The task is to find, among 8 point defects in crystals that contain silicon, a crystal whose maximum gap near the Fermi level is 1.85 eV within 0.09 eV. The calculations use r2SCAN in VASP. They are done one candidate at a time. Previous calculations already give one property for each candidate. That property is the change in volume per atom. The table shows it.

| candidate | crystal structure | defect | change in volume (%) |
|---|---|---|---|
| Si4Ge | Cm | 25% Ga | 0.233 |
| Si13Ge | Cm | 3.85% P | -0.932 |
| ZrSiC2 | P3m1 | V-doped, cell of 32 atoms | 0.202 |
| SiGe | P-6m2 | 12.5% P | -1.464 |
| Si2GeN4 | Imma | S-doped, cell of 28 atoms | 5.254 |
| KAlSiO4 | P31c | 16.7% Ba | 0.662 |
| Hf2SiGeO8 | I-4 | Nb-doped, cell of 24 atoms | -0.590 |
| Si5Ge9 | R3m | Al-doped, cell of 42 atoms | 0.197 |

Earlier results for point defects in crystals that contain silicon show a trend. Those with a larger change in volume per atom mostly have a larger maximum gap near the Fermi level. We use this to guide the choice. We calculate Si13Ge with 3.85% P first. Its maximum gap near the Fermi level is 0.63 eV. The result is too low. KAlSiO4 with 16.7% Ba has a larger change in volume per atom, namely 0.662 %. It comes out at 5.11 eV. Drawing a straight line through the last two results gives about -0.498 % for the change in volume per atom. Of those left, Nb-doped Hf2SiGeO8 (-0.590 %) is nearest: 2.61 eV. The search ends here without a match. From the results so far and the rule that guided the search, the wanted crystal should have a change in volume per atom between -0.932 % and -0.590 %. None of the untried candidates has a change in volume per atom in that range. The closest result was that of Nb-doped Hf2SiGeO8, at 2.61 eV.